Selection from crystals that contain sulfur by volume per atom

Among 12 crystals that contain sulfur, one with a volume per atom of 21.18 Å³ within 0.40 Å³ is searched for. Each candidate is calculated in turn with MS2 using VASP.

For each candidate, the known mean atomic mass is given in the following table.

| candidate | mean atomic mass (u) |
|---|---|
| HgPb5Te3S3 (P3m1) | 142.96 |
| Zn2SeS (P-4m2) | 60.45 |
| Al2Ag2SeS3 (C2) | 55.61 |
| K2Y2S3O (Pm) | 46.02 |
| Ge2TeS (P4/mmm) | 76.23 |
| PbS (rock salt) | 119.63 |
| Cd5Te2Se2S (Imm2) | 100.73 |
| Mg5PbSe3S3 (Cm) | 55.15 |
| KTaS3 (R3m) | 63.25 |
| Zr2SN2 (P-3m1) | 48.50 |
| Mg3CdSeS3 (Amm2) | 45.06 |
| CdPbS2 (P-4m2) | 95.93 |

Among crystals that contain sulfur, a higher mean atomic mass has mostly been found together with a larger volume per atom in earlier calculations, and the search is guided accordingly.

First, Ge2TeS is calculated. Its volume per atom is 22.90 Å³. The result is too high. KTaS3, whose mean atomic mass is lower at 63.25 u, follows and gives 23.33 Å³. The result for KTaS3 moved away from the target, against the rule of thumb, so the mean atomic mass is not all that counts. The search is continued. Since the value is too high, Zr2SN2 is calculated next for its lower mean atomic mass of 48.50 u. The result is 14.51 Å³. From a straight line through the two latest results, a mean atomic mass of about 59.65 u is expected. Of the remaining crystals, Zn2SeS (60.45 u) is nearest, giving 20.92 Å³. The crystal sought is thus identified after four runs.